### Search among crystals that contain selenium for a target effective electron mass

The effective electron mass was to come to 0.77 mₑ, within 0.03 mₑ, for one of 14 crystals that contain selenium. The candidates were calculated singly with HSE06 in the unnamed plane-wave code. Relaxation of the structures had been done with r2SCAN, ahead of the calculations listed here. Earlier calculations had already given the minimum direct gap of every candidate. These values are listed below.

```
candidate,structure,minimum direct gap (eV)
LaScSe3,Pnma,2.256
CdCu2SiSeS3,Cm,2.091
MgPb2Te2Se,I4/mmm,1.540
LaYSe3,Pnma,2.854
MgAg2SnSe4,I-42m,1.016
Al4CdAs4Se,R3m,2.383
Cu2AgPSe4,I-42m,1.250
GaPSe2S2,C2,3.009
ScPSe2S2,C2,1.910
BeAg2SnSe4,I-4,1.418
CdAg2GeSe4,I-42m,0.846
LaInSe3,Pnma,1.608
AlPSe2S2,C2,2.783
CdAg2SiSe4,I-42m,1.429
```

Earlier results for crystals that contain selenium showed that those with a larger minimum direct gap mostly had a larger effective electron mass. This guided the choice of candidates.

The search began with BeAg2SnSe4, which gave 0.14 mₑ. Since the value fell short of the target, AlPSe2S2, with its larger minimum direct gap of 2.783 eV, was taken next, giving 0.70 mₑ. By a straight line through the last two points, the target lay at a minimum direct gap of about 2.954 eV. Among the remaining candidates GaPSe2S2 was nearest (3.009 eV) and gave 0.76 mₑ. Its result matched 0.77 mₑ within the tolerance, which made it the crystal looked for.